Among 12 crystals that contain niobium, we look for one with a density of 11.722 g/cm³, to within 0.300 g/cm³. Each candidate is calculated in turn with AM05, using SIESTA 5.4.2.

We already know the mean atomic mass of all candidates, as follows.

<table>
<tr><th>candidate</th><th>structure</th><th>mean atomic mass (u)</th></tr>
<tr><td>Li2NbBiS6</td><td>R-3</td><td>50.81</td></tr>
<tr><td>NbC</td><td>rock salt</td><td>52.46</td></tr>
<tr><td>TaNbN2</td><td>Pc</td><td>75.47</td></tr>
<tr><td>Nb2W3</td><td>Fmmm</td><td>147.47</td></tr>
<tr><td>Li2TaNbO6</td><td>Amm2</td><td>38.37</td></tr>
<tr><td>NbCo3</td><td>Cu3Au type</td><td>67.43</td></tr>
<tr><td>NaNbO3</td><td>R3c</td><td>32.78</td></tr>
<tr><td>NbInO4</td><td>I-4m2</td><td>45.29</td></tr>
<tr><td>NaLiNb2O6</td><td>R3</td><td>31.17</td></tr>
<tr><td>NbAlNiRu</td><td>P4mm</td><td>69.91</td></tr>
<tr><td>LaScNb2O8</td><td>I-4</td><td>41.47</td></tr>
<tr><td>HfTaNbC3</td><td>Imm2</td><td>81.40</td></tr>
</table>

Among crystals that contain niobium, a higher mean atomic mass has mostly gone with a higher density in earlier results. We use this to decide which candidate to try.

1. The first candidate is Nb2W3, and its density comes out as 15.012 g/cm³.
2. We are above the target, so we move to a lower mean atomic mass and take HfTaNbC3 (81.40 u). The result is 11.894 g/cm³.

This crystal satisfies the requirement, and we can stop after two runs.